Value of thickness of a film with (101) faces giving a required band gap for BaSrH4 (P4/mmm)

For BaSrH4 (P4/mmm), the thickness of a film with (101) faces is varied until the band gap is 1.48 eV within 0.06 eV. All runs use PBE in Quantum ESPRESSO 7.5. The settings open to calculation are 3.5, 7.1, 10.6 and 14.1 Å, and no others.

The first run, at 7.1 Å, gives 1.99 eV. The result lies above the target, and a single run gives no direction. The run at 14.1 Å gives 1.30 eV. Since the target falls between the results at 7.1 Å and 14.1 Å, the next run is at 10.6 Å: 1.51 eV. The result is within the tolerance, and the search stops.